For CuIr (WC type), which biaxial strain in the (0001) plane brings the mean nearest-neighbour distance to 2.6436 Å? We accept a result within 0.0006 Å. Calculations are done with r2SCAN, using GPAW. Runs are possible only at 0, +0.75, +1.5 and +2.25 %.

Starting at 0 % gives 2.6472 Å. The first run used the setting at one end of the range, and its value came out too high. Only settings on one side remain, so +0.75 % is next. It gives 2.6435 Å. That is close enough to 2.6436 Å. We stop here.